**Exercise: setting the lattice parameter b of Sc2Ge2O7 (C2/m) by changing the pressure**

Here the task is to tune the pressure until the lattice parameter b of Sc2Ge2O7 (C2/m) is 8.4403 Å, within 0.0300 Å. The runs are done with LDA in SIESTA 5.4.2. The settings you can choose from are 0, 3, 6, 9 and 12 GPa, and nothing in between can be run.

Starting at 0 GPa, we obtain 8.6276 Å. At this point the result is too high, and pressure usually shortens the lattice parameters. The search therefore continues with 3 GPa, which yields 8.4987 Å. We are closer now, but still short of the target. Going further to 9 GPa gives 8.1783 Å. With the target bracketed by 3 GPa and 9 GPa, the next setting is 6 GPa. It gives 8.3452 Å. None of the available settings works. The results for the neighbouring settings 3 GPa and 6 GPa lie on either side of 8.4403 Å, each outside the tolerance. The best we can offer is 3 GPa, at 8.4987 Å. A straight line between the two results gives about 4.1 GPa for the target.